**Finding the pressure that gives GeSb2Te2Se2 (R-3m) a chosen volume per atom**

The aim here is to find the pressure at which the volume per atom of GeSb2Te2Se2 (R-3m) comes to 25.95 Å³, within 0.04 Å³. Each step is an r2SCAN calculation run in VASP. Calculations are available only at 0, 0.5, 1 and 2 GPa, so the answer has to be one of these settings.

At 1 GPa, the starting point, the result is 26.37 Å³.

Because pressure lowers the volume per atom and the current value is too high, the search moves to 2 GPa. The result there is 25.95 Å³. That is close enough to 25.95 Å³, and the search stops after two runs.